We calculate the net spin moment per atom of 16 crystals that contain iron one by one with rVV10 in VASP until one reaches 1.9 μB within 0.1 μB. Before these calculations, PBEsol relaxes all crystal structures.

Earlier calculations give the density of states near the Fermi level for each candidate, as the table lists.

| candidate | structure | DOS within 0.2 eV of the Fermi level (states/eV per atom) |
|---|---|---|
| Sr2FeRuO6 | P4/mmm | 0.487 |
| FeW3 | Fm-3m | 0.578 |
| Fe3Pd | Fm-3m | 1.032 |
| MnFe2Co3Ni2 | Pmmm | 1.085 |
| Fe2Ni2CuPt3 | Pmmm | 0.891 |
| Fe2Ni2PdPt3 | Pmmm | 0.910 |
| Fe2Co3Ni2Pt | Pmmm | 0.777 |
| Fe3Ni | Cu3Au type | 1.450 |
| Fe2Ni2Pt3Ir | Pmmm | 0.953 |
| Sr2TiFeO6 | P4/mmm | 0.199 |
| Sr2AlFeO6 | P4/mmm | 0.260 |
| FeNi | P4/mmm | 0.647 |
| MnFe2Ni2Pt3 | Pmmm | 0.890 |
| Fe2CoNi | Heusler | 1.502 |
| GaFe4Os2Sn | Amm2 | 0.997 |
| FeGe | P2_13 | 0.861 |

The search relies on earlier results for crystals that contain iron, in which a higher density of states near the Fermi level mostly comes with a larger net spin moment per atom.

Our first calculation, for Fe2Ni2Pt3Ir, yields a net spin moment per atom of 1.2 μB. Too low. We therefore turn to Fe2CoNi, whose density of states near the Fermi level is higher at 1.502 states/eV per atom, and obtain 1.9 μB. This is the crystal in question, and the search ends after two runs.